Calculations with optB88-vdW in SIESTA seek the pressure at which the volume per atom of Ti2NbMoO8 (C2/m) equals 10.999 Å³, within 0.020 Å³. The possible settings are 0, 2, 4 and 8 GPa. Values between them were not calculated.

At 0 GPa, the first result is 11.187 Å³. So far the value was too high. The search moved to 2 GPa because pressure lowers the volume per atom. This run gave 11.087 Å³.

A linear estimate from the last two runs puts the target near 3.8 GPa. The closest setting is 4 GPa, which gives 10.994 Å³. The value is within the tolerance of the target, so the search stopped.

The following table summarizes the runs. Their order is the order in which they were made.

```
pressure (GPa)  volume per atom (Å³)
0                             11.187
2                             11.087
4                             10.994
```